The question was at which biaxial strain in the (001) plane the in-plane stress of ZrTiH2 (Pm) came to 2.058 GPa, within 0.300 GPa. This was answered by PET-MAD-S 1.6 calculations in UPET. Settings available for the runs: -1.5, -0.75, +0.75 and +1.5 %. Nothing in between could be run.

Started at -0.75 %. Result: -1.487 GPa.

Result too low. Because more stretching needs more tensile stress, the search moved to +1.5 %, which returned 2.933 GPa.

From a straight line through the last two points, the target lay at about +1.05 %. At +0.75 %, the nearest available setting, the result was 1.489 GPa.

The search stopped without success. Runs at the neighbouring settings +0.75 % and +1.5 % fell on either side of the target, 2.058 GPa, both outside the tolerance. +0.75 % was the closer, with 1.489 GPa. By linear interpolation the target corresponded to about +1.05 %.